One at a time, 11 crystals of space group Pm that contain nitrogen are calculated with rev-vdW-DF2 in CP2K 2026.2 until one has a band gap of 4.18 eV, within 0.10 eV. Relaxation of the structures was done separately, with PBEsol. For all candidates the mean atomic mass is known beforehand:

| candidate | mean atomic mass (u) |
|---|---|
| Al3InN4 | 31.47 |
| GeSn5N8 | 55.59 |
| V3Al3N8 | 24.70 |
| ZrHf3CN3 | 85.09 |
| Nb3Al3N8 | 33.69 |
| Ta3Al3N8 | 52.56 |
| ZrSi4GeN8 | 27.73 |
| Zr3TiN2 | 58.26 |
| Al3As3N8 | 29.84 |
| Hf5GeN8 | 76.94 |
| Si5GeN8 | 23.22 |

In earlier results for crystals of space group Pm that contain nitrogen, mean atomic mass and band gap mostly move in opposite directions, a higher mean atomic mass coming with lower values of band gap. The next candidate is chosen accordingly.

The first result, for ZrSi4GeN8, is 2.52 eV. The value is too low, so Si5GeN8 is tried next for its lower mean atomic mass of 23.22 u. It gives 4.15 eV. Being close enough to 4.18 eV, this crystal ends the search.